### Picking a crystal with a set effective electron mass from crystals that contain germanium

Among 10 crystals that contain germanium, which one reaches an effective electron mass of 0.249 mₑ, within 0.020 mₑ? Candidates are calculated one by one with rev-vdW-DF2 in Quantum ESPRESSO 7.5.

For each candidate, the minimum direct gap is available from earlier calculations:

```
candidate    structure  minimum direct gap (eV)
ZnGeO2            C2/m                     1.39
Ge2PBr          Pmn2_1                     1.17
MgHf2GeO6           R3                     3.05
GeBiSbTe4       P2_1/m                     0.37
BaGeF4          P4/nmm                     4.00
CdGe2I6          P-3m1                     2.06
Zn2Ge3Sn3O8       P4mm                     1.22
Ge4SeS3             Pm                     1.15
GeSnPI          Pmn2_1                     1.02
GeBr4           P2_1/c                     2.70
```

To pick the next candidate, it helps that earlier results for crystals that contain germanium show the effective electron mass mostly rising with the minimum direct gap: a larger minimum direct gap tends to mean a larger effective electron mass. The first candidate is GeBiSbTe4, and its effective electron mass comes out as 0.116 mₑ. With the last result too low, Ge4SeS3 follows (minimum direct gap 1.15 eV, which is larger), and it gives 0.262 mₑ. With that, the search is over, since this crystal meets the target within tolerance.